### Screening crystals that contain sulfur for a target band gap

The question was which of 11 crystals that contain sulfur had a band gap of 1.1 eV, within 0.1 eV. The band gap was calculated with PBE+D3(BJ) in GPAW, one candidate at a time. All structures used here had first been relaxed with r2SCAN. Already known for all candidates was the mean atomic mass, as shown in the following table.

```
candidate,mean atomic mass (u)
Na4SeS (P4/mmm),34
Sn2TeS3 (C2),77
SiGeS4 (I-4),38
Hg3TeSeS (Imm2),140
ZnPbSeS (P4/mmm),96
Cd4TeSe2S (Cm),96
AgGaS2 (I-42d),60
Mg3Zn3Cd2S8 (Cmm2),47
Zn4Se3S (Cc),66
Mg3CdS4 (Cm),39
AlGaS3 (Cc),39
```

Among crystals that contain sulfur, a higher mean atomic mass had mostly gone with a smaller band gap in earlier results. The choice of candidates followed this trend.

The first candidate was Hg3TeSeS, whose band gap came out at 0.0 eV.

The result fell short of the target, and a candidate with a lower mean atomic mass was chosen, ZnPbSeS at 96 u. This gave 0.0 eV.

Since the result was too low, the search moved to AgGaS2, a crystal with a lower mean atomic mass of 60 u. Its value was 1.1 eV.

This result met the target of 1.1 eV within the tolerance, so the crystal sought had been identified after three runs.